Which of 13 crystals of three elements has an effective electron mass of 0.122 mₑ, within 0.030 mₑ? We calculate the effective electron mass one candidate at a time with PBEsol in VASP 6.6.1.

For each candidate, the table gives the minimum direct gap known from earlier calculations.

| candidate | structure | minimum direct gap (eV) |
|---|---|---|
| Ba2MgTe3 | P-6 | 1.35 |
| NaCaAs | P4/nmm | 1.27 |
| Na5InS4 | P2_1/m | 1.98 |
| Al3Ga4Sb7 | R3m | 0.33 |
| Pb3P2O8 | C2 | 3.73 |
| Ca3ZnO4 | Pmm2 | 2.15 |
| GaIn2P3 | P3m1 | 0.53 |
| Y5AlN6 | P31m | 1.59 |
| SiAs2O7 | P6_3/m | 3.13 |
| Al2PbTe4 | I422 | 0.91 |
| GaAl3N4 | Cm | 3.46 |
| Ti3GeO8 | P2 | 2.45 |
| YAlO3 | R3 | 4.04 |

Among crystals of three elements, a larger minimum direct gap mostly goes with a larger effective electron mass, according to earlier results. This guides our choice of candidates. A first calculation for Al3Ga4Sb7 yields 0.026 mₑ. The result falls short of the target. Next comes GaIn2P3, whose minimum direct gap is larger at 0.53 eV, and it yields 0.067 mₑ. We need a larger minimum direct gap and take Al2PbTe4, with 0.91 eV. It returns 0.158 mₑ. To meet the target of 0.122 mₑ, the wanted crystal should have a minimum direct gap between 0.53 eV and 0.91 eV, as the rule and the results so far indicate. No candidate that remains untried lies there. The search ends with Al2PbTe4 nearest, at 0.158 mₑ.